We sought the biaxial strain in the (100) plane at which the volume per atom of Li2TaNbO6 (Amm2) reaches 14.81 Å³ within 0.05 Å³, using PET-OMAD-S calculations in UPET. Calculations are available only at the following settings: 0, +1.5, +3 and +4.5 %.

The first setting, 0 %, gives a value of 13.83 Å³. It is known that stretching a crystal usually gives it more volume. As the value so far was too low, the search moved to +3 %, where the result was 14.46 Å³. A straight line through the last two runs reaches the target at about +4.7 %. The nearest available setting, +4.5 %, gives 14.79 Å³. With the target of 14.81 Å³ reproduced within the tolerance, the search is complete.